Pressure as a control on the mean nearest-neighbour distance of ScAl2InCd2O8 (Pm)

The aim is to find the pressure at which ScAl2InCd2O8 (Pm) attains a mean nearest-neighbour distance of 1.9801 Å, to within 0.0020 Å. Calculations with SevenNet-0 in SevenNet provide the answer. Only the settings 0, 3, 6 and 12 GPa enter the calculations, so the answer must come from among them.

A first run at 0 GPa returns 2.0042 Å.

The value so far is too high. Since pressure usually brings the atoms closer together, the search moves to 6 GPa, which gives 1.9796 Å. The value now falls within the tolerance, which ends the search after two runs.